### Crystals of four elements: search by effective hole mass

The task is to find, among 10 crystals of four elements, one with an effective hole mass within 0.03 mₑ of 0.15 mₑ. Each candidate requires a separate PBE+D3(BJ) calculation in GPAW 26.7.0. The table lists the minimum direct gap of each candidate as obtained in earlier calculations.

\begin{tabular}{lrr}
\hline
candidate & structure & minimum direct gap (eV) \\
\hline
Ga3InTe2Se2 & P3m1 & 0.4 \\
TiHgBi2O6 & P4mm & 2.1 \\
ZrPbI2O2 & P4mm & 2.0 \\
ZrHf2SeS5 & Cm & 0.9 \\
CdPbTeSe & Pmm2 & 1.3 \\
Bi4Te3Se2S & Pm & 0.6 \\
W2Mo2Se3S5 & Pm & 1.2 \\
MgCdSnO3 & P4mm & 1.3 \\
Ga6In2Se5S3 & P3m1 & 0.8 \\
ZrSb2H2O6 & P-3m1 & 3.3 \\
\hline
\end{tabular}

For crystals of four elements, earlier results indicate that the effective hole mass is mostly larger where the minimum direct gap is larger. The search uses this as a guide.

ZrPbI2O2 is calculated first. Its effective hole mass is 0.56 mₑ.

Too high. Next: CdPbTeSe, with a smaller minimum direct gap (1.3 eV). Result: 0.54 mₑ.

The value is above the target, which calls for a smaller minimum direct gap. Ga6In2Se5S3, at 0.8 eV, gives 0.27 mₑ.

A straight line through the last two results puts the target at a minimum direct gap of about 0.6 eV. Of the crystals left, Bi4Te3Se2S comes nearest, with 0.6 eV, and gives 0.14 mₑ.

The tolerance is met, and this crystal is the one looked for. The search took four runs.